This section searches 13 crystals that contain selenium for a density of 13.297 g/cm³, with a tolerance of 0.200 g/cm³. The calculations use PBE in VASP and proceed candidate by candidate.

The following table gives the known mean atomic mass of each candidate.

```
candidate  structure  mean atomic mass (u)
Zn3BeSe4        Pmm2                    65
Sn4AsSe         P4mm                   105
Mg2CdSe3         P-1                    66
Ti2Se3          R-3m                    67
GaSe4          Pm-3m                    77
Pb3Se         P6/mmm                   175
CaSe       rock salt                    60
Ti4Se          F-43m                    54
ZnSe7           Cmmm                    77
Zn2CdSe3      P4/mmm                    80
Mg4Se           Ccce                    35
Ta3Se           R-3c                   155
Zr2TeSe        P-3m1                    97
```

Earlier work on crystals that contain selenium shows a common tendency. Those with the higher mean atomic mass mostly also have the higher density. The next candidate is chosen with this in mind.

1. Starting with GaSe4, we obtain 4.705 g/cm³.
2. Since the value is too low, the next candidate should have a higher mean atomic mass. For Ta3Se (155 u), the result is 13.246 g/cm³.

This value is close enough to the target of 13.297 g/cm³. The search among the crystals ends here.